Among 8 crystals of space group Immm, a crystal with a density of 14.63 g/cm³, within 0.30 g/cm³, was sought. The density was calculated for one candidate at a time with LDA in VASP 6.6.1. The following table lists the known mean atomic mass of each candidate.

```
candidate,mean atomic mass (u)
Y2AlSi2,52
Cu,64
Hf,178
GaSb,96
LiC,9
TiSi2,35
LuC2,66
NbPd2,102
```

Earlier results for crystals of space group Immm show that those with a higher mean atomic mass mostly have a higher density. This trend guided the choice of candidates.

1. First, Y2AlSi2 was calculated. The result is 4.47 g/cm³.
2. Since the value falls short of the target, Hf was taken next because of its higher mean atomic mass of 178 u. The result is 14.46 g/cm³.

With this result within the tolerance, the search is complete. It required two runs.